The task is to find, among 16 films that contain arsenic, one with a work function of 4.814 eV (within 0.040 eV). Candidates are calculated one by one using PBE in GPAW. Here is the mean nearest-neighbour distance of each candidate, from earlier calculations.

```
candidate        crystal structure                     film  mean nearest-neighbour distance (Å)
RuAs2(100)                    Pnnm                   11.0 Å                               2.4199
Ga2As(010)                       –  12 Å, As at the surface                               2.5848
VAs(001)                      Pnma                    9.4 Å                               2.4527
CuSnAs2(110)                 I-42d                    8.2 Å                               2.4308
Cu2As(001)                  P4/nmm                   17.8 Å                               2.5300
TiSnAs2Te2(100)               Imm2                    5.5 Å                               2.7071
Ti2AlAs(100)                  Imm2                    3.4 Å                               2.5806
NbAsP(100)                    C2/m                   16.1 Å                               2.5701
SrCoAgAs2(100)              P4/nmm                    6.5 Å                               2.5830
TaMo2As3(001)                    –  10 Å, Ta at the surface                               2.5236
Al5As3N2(110)                    –   10 Å, N at the surface                               2.1770
CrAs(010)                     Pnma                    7.2 Å                               2.4645
NbVAs4(010)                     Cm                    5.0 Å                               2.5192
Ni3As4P2(111)                    –   10 Å, P at the surface                               2.4894
RuOsAs4(110)                  P2/m                   10.6 Å                               2.4258
YScAs2(001)                      –  12 Å, Sc at the surface                               2.7761
```

Earlier results for films that contain arsenic show that those with a larger mean nearest-neighbour distance mostly have a smaller work function. We use this to choose the next candidate.

The first candidate is CrAs(010). Its work function comes out at 4.749 eV. That is below the target. A crystal with a smaller mean nearest-neighbour distance should help, so VAs(001) (2.4527 Å) is next, giving 4.622 eV. This time the mean nearest-neighbour distance misled, and the result for VAs(001) moved away from the target. The search goes on. Since the result is too low, we turn to RuAs2(100), which has a smaller mean nearest-neighbour distance (2.4199 Å). It gives 4.777 eV. This is the one. No further candidates are needed.